**Which pressure gives WMoO6 (P4/mmm) the wanted mean nearest-neighbour distance**

I want to know at which pressure the mean nearest-neighbour distance of WMoO6 (P4/mmm) reaches 1.902 Å, within 0.001 Å. I answer this with PBE calculations in VASP. The available runs cover 0, 3, 6 and 9 GPa and nothing in between.

Starting at 9 GPa, I obtain 1.886 Å. At this point the value was too low, and it is known that pressure usually brings the atoms closer together. Following that, I tried 6 GPa, which gave 1.894 Å. By a linear estimate from the last two runs, the target lies near 3.0 GPa. I run the closest available setting, 3 GPa, and get 1.902 Å. That is close enough, so no further runs were needed.